This workflow searches 14 crystals of space group P31m for one whose longitudinal speed of sound equals 4.4 km/s to within 0.1 km/s, calculating candidates one after another with SevenNet-0 in SevenNet 0.13.0.

As a starting point, the workflow draws on earlier calculations of the mean nearest-neighbour distance, listed here for every candidate.

| candidate | mean nearest-neighbour distance (Å) |
|---|---|
| In6Sb2AsP3 | 2.64 |
| Sc6Al3Ga2BN12 | 1.91 |
| Al5GaAs2N4 | 2.00 |
| Mg2Zn3CdO6 | 2.01 |
| Hf2TiSi3C6 | 1.93 |
| Al3In3Sb2As3P | 2.54 |
| TaNb5C3N3 | 2.20 |
| MgZn3Cd2O6 | 2.02 |
| HfWN | 2.16 |
| Lu2YBi3O9 | 2.30 |
| PtPb2 | 2.86 |
| Al3GaIn2P5N | 2.25 |
| Al3In3SbAs3P2 | 2.51 |
| Al5GaAs3P3 | 2.41 |

For crystals of space group P31m, a larger mean nearest-neighbour distance has mostly been found together with a lower longitudinal speed of sound in earlier results. The search uses this to decide which candidate to calculate next. For Al3GaIn2P5N, the first crystal calculated, the longitudinal speed of sound is 5.7 km/s. Since the result lies above the target, a crystal with a larger mean nearest-neighbour distance is taken next: Al3In3SbAs3P2, at 2.51 Å, which gives 4.5 km/s. At 4.5 km/s, the value for Al3In3SbAs3P2 satisfies the target of 4.4 km/s, so the search stops here after two runs.